## Screening crystals with the half-Heusler structure for a chosen density

Here 12 crystals with the half-Heusler structure are screened for a density of 13.02 g/cm³, with a tolerance of 0.30 g/cm³, by calculating one candidate after the other with CHGNet 0.3.0 in the chgnet package. Each candidate comes with a known mean atomic mass, listed here.

```json
[
  {"candidate": "YPtBi", "mean atomic mass (u)": 164},
  {"candidate": "LiZnN", "mean atomic mass (u)": 29},
  {"candidate": "MnIrSb", "mean atomic mass (u)": 123},
  {"candidate": "ScAuSn", "mean atomic mass (u)": 120},
  {"candidate": "ScNiSb", "mean atomic mass (u)": 75},
  {"candidate": "LiZnP", "mean atomic mass (u)": 34},
  {"candidate": "GdPtBi", "mean atomic mass (u)": 187},
  {"candidate": "TiPtSn", "mean atomic mass (u)": 121},
  {"candidate": "ScNiP", "mean atomic mass (u)": 45},
  {"candidate": "LuPtBi", "mean atomic mass (u)": 193},
  {"candidate": "LuAuSn", "mean atomic mass (u)": 164},
  {"candidate": "DyPtBi", "mean atomic mass (u)": 189}
]
```

Since earlier results for crystals with the half-Heusler structure show that a higher mean atomic mass mostly comes with a higher density, that relation is used to decide which candidate to try. For the first candidate, MnIrSb, the calculated density is 10.51 g/cm³. That is too low, so the next candidate should have a mean atomic mass that is higher: YPtBi, with 164 u. It gives 10.58 g/cm³. Being too low, this calls for a candidate with a mean atomic mass that is higher. LuPtBi, at 193 u, gives 12.91 g/cm³. Since this meets the target value 13.02 g/cm³, the search is finished.